The task is to find which of 11 crystals of space group R3 has a band gap of 4.2 eV, within 0.2 eV. The band gap is calculated for one candidate at a time with r2SCAN+rVV10 in VASP 6.6.1. Structural relaxation was carried out separately, with PBE, before the present calculations. The candidates and their known values of the mean atomic mass are listed below.

```
candidate       mean atomic mass (u)
LuAlGa2Se6                        82
Mn2CoSnO6                         38
Ba3Mg2ZnB3O9F3                    36
AlGaIn2O6                         42
ScTiBi2O6                         61
AlGaIn2Se6                        80
Hf2FeCuO6                         57
AlGaIn2S6                         52
LuAl2GaS6                         49
Ba3CaMg2B3O9F3                    35
Sc3AlO6                           26
```

For crystals of space group R3, previous results indicate that the band gap is mostly smaller when the mean atomic mass is higher. This is used to order the candidates.

The search began with AlGaIn2O6. Its band gap came out as 2.4 eV.

As the value is too low, the search moved to a lower mean atomic mass, choosing Sc3AlO6 (26 u). The calculation gave 4.9 eV.

The straight line through the two latest results met the target at a mean atomic mass of about 30 u, and Ba3CaMg2B3O9F3, at 35 u, was the nearest candidate left. It gave 4.3 eV.

The result matches the target of 4.2 eV, so this is the crystal that was looked for. The search took three runs.